# Finding a crystal with a set maximum zone-centre phonon frequency without LO shift among crystals that contain magnesium

Which of 15 crystals that contain magnesium has a maximum zone-centre phonon frequency without LO shift of 658 cm⁻¹, to within 40 cm⁻¹? We calculate the maximum zone-centre phonon frequency without LO shift with SevenNet-0 in SevenNet 0.13.0, one candidate at a time. Earlier calculations give the following values of volume per atom for the candidates.

```
candidate,volume per atom (Å³)
MgAlInO4 (R3m),11.548
Mg10AlBi (C2),22.991
Mg2SeSO8 (Amm2),12.143
MgCdS2 (P4/mmm),19.570
MgGeO2 (R-3m),11.117
Mg2Hg3SeS4 (R3m),26.241
Mg3CdO4 (Cm),13.382
MgZn2CdTe4 (Cm),32.370
MgRuBiP (R3m),22.471
Mg5HgSe2S4 (P3m1),25.026
MgCdB4C4 (P2/m),10.336
Mg2HfTiO6 (Fm-3m),12.365
MgHgNF (P3m1),15.885
Ba3CaMg2B3O9F3 (R3),14.577
Mg3AlInO6 (R3m),12.257
```

We let earlier results for crystals that contain magnesium guide the choice. In those, a larger volume per atom mostly came with a lower maximum zone-centre phonon frequency without LO shift.

First we calculate Mg5HgSe2S4 and find 337 cm⁻¹.

This is too low, so we turn to a crystal with a smaller volume per atom: MgCdS2, whose volume per atom is 19.570 Å³. It gives 228 cm⁻¹.

The value for MgCdS2 lies further from the target, which the rule of thumb did not predict. So the volume per atom is not all that matters, and we go on. Since we are below the target, we choose a crystal with a smaller volume per atom. MgGeO2, at 11.117 Å³, gives 647 cm⁻¹.

At 647 cm⁻¹, MgGeO2 meets the target of 658 cm⁻¹. This ends the search after three runs.